## Formation energy among crystals of space group P-3m1

Problem: which of 13 crystals of space group P-3m1 has a formation energy of -3.24 eV/atom, to within 0.10 eV/atom? We calculate the formation energy with SevenNet-l3i5 in SevenNet, one candidate at a time. The table below lists the mean nearest-neighbour distance for each candidate, taken from earlier calculations.

```
candidate,mean nearest-neighbour distance (Å)
MnCo9Pt2,2.51
In2AuSb3,2.93
BaSr2Hf3O9,2.24
SiCO4,1.47
Ba3Zr2HfO9,2.29
Hf3Nb3Al6C10,2.11
Ti3CN2,2.13
Cs4PtRuF12,2.24
Ti2SnPb3O9,2.11
CoCu2Pd3Sn6,2.65
SrZn2Sb2,2.86
Cr3NiPb4,2.79
La3Al2GaO9,2.07
```

Among crystals of space group P-3m1, a larger mean nearest-neighbour distance has so far mostly gone with a higher formation energy. This guides the choice of the next candidate.

Starting with BaSr2Hf3O9, we find a formation energy of -3.37 eV/atom.

As the value falls short of the target, the next candidate is chosen with a larger mean nearest-neighbour distance. This is Ba3Zr2HfO9 (2.29 Å), which yields -3.28 eV/atom.

We have found the crystal we were looking for, after two runs.